We look among 10 crystals of the WC type for one with a volume per atom of 17.89 Å³, to within 0.70 Å³. Each candidate is calculated separately with LDA in VASP. The candidates and their known mean atomic mass are listed below.

\begin{tabular}{lr}
\hline
candidate & mean atomic mass (u) \\
\hline
PtSe & 137.0 \\
YSc & 66.9 \\
CoO & 37.5 \\
YTe & 108.3 \\
AuPd & 151.7 \\
LiRh & 54.9 \\
CuO & 39.8 \\
RhMo & 99.4 \\
RuMo & 98.5 \\
ReTc & 141.6 \\
\hline
\end{tabular}

For crystals of the WC type, previous results indicate that the volume per atom mostly rises with the mean atomic mass: a higher mean atomic mass tends to mean a larger volume per atom. The choice of candidate follows this trend.

The first candidate is LiRh, and its volume per atom comes out at 12.49 Å³. Too low. We move to a crystal with a higher mean atomic mass, namely RuMo (98.5 u), which gives 14.10 Å³. That is below the target, so the next candidate should have a higher mean atomic mass: PtSe, whose mean atomic mass is 137.0 u. It gives 18.13 Å³. This crystal falls within the tolerance of the target, so the search ends with it.